Using PBEsol in VASP 6.6.1, we look for the share of Pd replaced by Ru at which Ni2Pd3PtSi3 (Amm2) reaches a lattice parameter a of 3.7183 Å, allowing 0.0100 Å either way. The available settings are 0, 33.3, 66.7 and 100 %, and no others can be run.

Starting at 33.3 %, we get 3.5865 Å. That is too low, and from one run we cannot tell which way to go, so the second run is at 0 %. It gives 3.5208 Å. That moved away from the target, so we switch to the other side and try 66.7 %. The result is 3.7113 Å. The target of 3.7183 Å is met within the tolerance, and the search ends here.